Screening films with (100) faces by ionisation energy

Among 14 films with (100) faces, we look for one with an ionisation energy of 5.690 eV, to within 0.100 eV. Candidates are calculated one after another with LDA in CP2K. Before these calculations, the structures were relaxed with PBEsol. The table gives the band gap of the candidates, taken from earlier calculations.

```json
[
  {"candidate": "Al5As4P(100)", "crystal structure": "I-4", "film": "8.9 Å", "band gap (eV)": 0.223},
  {"candidate": "Ag5Br2Cl3(100)", "crystal structure": "Immm", "film": "7.8 Å", "band gap (eV)": 0.787},
  {"candidate": "Si3SnF(100)", "crystal structure": "–", "film": "13 Å, H-capped, F at the surface", "band gap (eV)": 0.748},
  {"candidate": "Al2Ga2InP5(100)", "crystal structure": "I-4m2", "film": "3.9 Å", "band gap (eV)": 1.659},
  {"candidate": "Ag2S(100)", "crystal structure": "Cmcm", "film": "4.7 Å", "band gap (eV)": 1.946},
  {"candidate": "KLaTi2O6(100)", "crystal structure": "I-42m", "film": "8.2 Å", "band gap (eV)": 2.267},
  {"candidate": "Mg2SiSnN4(100)", "crystal structure": "I-4", "film": "4.7 Å", "band gap (eV)": 0.772},
  {"candidate": "CdSO4(100)", "crystal structure": "Pmn2_1", "film": "9.8 Å", "band gap (eV)": 2.718},
  {"candidate": "AlGa2SbAs2(100)", "crystal structure": "Pmn2_1", "film": "8.2 Å", "band gap (eV)": 0.851},
  {"candidate": "MgSiO3(100)", "crystal structure": "C2/m", "film": "20.7 Å", "band gap (eV)": 3.030},
  {"candidate": "Ag2GeS3(100)", "crystal structure": "Cmc2_1", "film": "17.5 Å", "band gap (eV)": 0.758},
  {"candidate": "TiO2(100)", "crystal structure": "P4_2/mnm", "film": "4.6 Å", "band gap (eV)": 3.208},
  {"candidate": "Pb5Te2Se3(100)", "crystal structure": "C2/m", "film": "19.1 Å", "band gap (eV)": 0.613},
  {"candidate": "ScGaO3(100)", "crystal structure": "C2/m", "film": "12.5 Å", "band gap (eV)": 3.443}
]
```

For films with (100) faces, earlier results indicate that the ionisation energy is mostly higher where the band gap is larger. The choice of candidates follows this trend. We start with MgSiO3(100). The result is 6.855 eV. The value is above the target. The next candidate, Al2Ga2InP5(100), has a smaller band gap of 1.659 eV and yields 5.650 eV. This crystal meets the target 5.690 eV within the tolerance, so it is the one sought. The search ends after two runs.